Question: at which strain along [0001] under uniaxial stress does the volume per atom of Al5BPN5 (P3m1) reach 10.579 Å³, within 0.008 Å³? Answered by calculations with LDA in GPAW. Settings that can be run are limited to 0, +0.8, +1.6 and +2.4 %.

First run at +0.8 %: 10.630 Å³.

Current value: too high. Since stretching a crystal usually gives it more volume, the next setting is 0 %. Result: 10.576 Å³.

The target was 10.579 Å³, and this result is within tolerance. Done.

For exactly 10.579 Å³, interpolation gives about +0.044 %.